# Determination of the biaxial strain in the (100) plane at which HfO2 (P2_1/c) attains a target mean nearest-neighbour distance

The aim was to find the biaxial strain in the (100) plane for which the mean nearest-neighbour distance of HfO2 (P2_1/c) equals 2.0841 Å to within 0.0005 Å. To this end, PBE calculations were run with GPAW 26.7.0. No runs can be carried out except at -1.5, -1, -0.5 and 0 %.

A first calculation was made at 0 %, yielding 2.0941 Å. So far the result is too high. It is known that stretching a crystal usually moves its atoms apart. Accordingly, -0.5 % is chosen as the next setting, and 2.0907 Å is obtained.

A straight line through the last two runs reaches the target at about -1.47 %. The nearest available setting, -1.5 %, was used next and gave 2.0840 Å. The tolerance is met, and the search is concluded with three runs in total.